The biaxial strain in the (001) plane at which Si (diamond) attains a volume per atom of 19.91 Å³, within 0.04 Å³, is sought through calculations with PBE in VASP. The runs are restricted to -3, -2, -1 and 0 %.

Run one, at -3 %, gives 19.66 Å³.

The result is too low, and because stretching a crystal usually gives it more volume, the correction points toward -1 %. The run there gives 20.18 Å³.

By a straight line through the two latest runs, the target lies at about -2.0 %, so -2 % is next, giving 19.92 Å³.

The target of 19.91 Å³ is thus met within the tolerance.